Calculations with PBEsol in VASP 6.6.1 are used to find the biaxial strain in the (0001) plane at which the volume per atom of Ca2AsCl (P3m1) comes to 29.63 Å³, within 0.08 Å³. For this question, results can be obtained at -1.5, 0, +1.5 and +3 % only.

A first run was made at 0 %, giving 29.11 Å³. It is known that stretching a crystal usually gives it more volume. As the current value is too low, +1.5 % is chosen for the next run, and a value of 29.68 Å³ is obtained. As the target is reached within the tolerance, the search is stopped. Two runs were made in all.